At what strain along [001] under uniaxial stress does the volume per atom of TiTaSi2 (P-6m2) reach 15.15 Å³, to within 0.01 Å³? We answer this with PBEsol calculations in the unnamed plane-wave code. Calculations are available only at -1.2, 0, +1.2 and +2.4 %, so the answer has to be one of these settings.

Starting at 0 %, we find 15.12 Å³. The value so far is too low. Since stretching a crystal usually gives it more volume, the next setting to try is +1.2 %, which gives 15.15 Å³. That settles it: +1.2 % gives 15.15 Å³, close enough to 15.15 Å³.